Target formation energy: −3.488 eV/atom, within 0.100 eV/atom. Candidates: 12 crystals of space group I4_1/a. Calculated one by one, SevenNet-0, SevenNet.

Known from earlier runs: the volume per atom of each candidate. See the table.

```
candidate	volume per atom (Å³)
ZrTiO4	11.034
ZrSnO4	11.925
ZrGeO4	10.846
HfSnO4	11.645
BiAsO4	13.108
ZrHfO4	11.523
KIO4	18.680
ZrSiO4	10.141
HfTiO4	10.736
TaBiO4	13.709
TiNbO4	10.478
NaIO4	15.110
```

We pick using a trend seen before in crystals of space group I4_1/a. Those with a larger volume per atom mostly have a higher formation energy. The trend is not assumed beyond crystals of space group I4_1/a. Run 1 is KIO4. Its formation energy comes out at −0.787 eV/atom. Over target, so smaller volume per atom next. Candidate ZrHfO4, volume per atom 11.523 Å³. Result: −3.436 eV/atom. This is the one. We stop here.